For ZnSe2C2 (Pc), the pressure is sought at which the density equals 6.10 g/cm³ to within 0.03 g/cm³. The runs were made in CP2K with LDA. The runs are limited to 0, 2, 4, 6 and 8 GPa, and no other settings can be calculated.

A first run was made at 0 GPa, giving 5.55 g/cm³. With the value so far being too low, the search is moved towards 2 GPa, because pressure raises the density. This run gives 5.71 g/cm³. Drawing a straight line through the last two results gives about 6.9 GPa for the target. At 6 GPa, the nearest setting available, 5.98 g/cm³ was found. The linear estimate based on the last two runs is about 7.8 GPa. Since 8 GPa is the nearest available setting, it was chosen, giving 6.09 g/cm³. The tolerance is met, so the search is ended here.